I tried to determine the pressure at which ScAlGa2N4 (Pm) reaches a band gap of 3.28 eV, allowing a deviation of 0.01 eV. All runs were done with r2SCAN in VASP 6.6.1. My calculations are limited to the settings 0, 2, 4 and 6 GPa.

The first calculation was at 6 GPa, and the result was 3.42 eV. Since I had started at one end of the range and the result was too high, I could only move in one direction. I chose 4 GPa next, and it gave 3.35 eV. Using the last two runs for a linear estimate, I expected the target at roughly 2.0 GPa. At 2 GPa, the closest setting I had, the result was 3.28 eV. Because this result is within the tolerance of the target, I did not need any further runs.